# Matching a set minimum direct gap across crystals that contain germanium

The target is a minimum direct gap of 4.230 eV, within 0.200 eV. The candidates are 10 crystals that contain germanium. One candidate at a time is calculated with PBE in Quantum ESPRESSO 7.5.

Earlier calculations give the mean nearest-neighbour distance of each candidate. The table lists these values.

```
candidate	mean nearest-neighbour distance (Å)
Si14GeSn (P-42m)	2.392
TiGe (zinc blende)	2.530
SiGeO4 (Pc)	1.674
SiGeO4 (P-3m1)	1.661
SiGeO4 (P6_3)	1.646
CdSiGe2S5 (Cm)	2.394
Cs2GeCl6 (Fm-3m)	2.654
ZrSi2GeO8 (P2/m)	1.847
Si4Ge (C2/m)	2.376
Si2GeN4 (I-42d)	1.769
```

For crystals that contain germanium, the mean nearest-neighbour distance and the minimum direct gap tend to move in opposite directions. A larger mean nearest-neighbour distance usually means a smaller minimum direct gap. The search uses this pattern.

Candidate one is Si14GeSn. The calculated value is 0.326 eV. This is below the target. The next candidate should have a smaller mean nearest-neighbour distance. The choice is SiGeO4 (P6_3) (1.646 Å), which gives 4.290 eV. This crystal is the one that was looked for.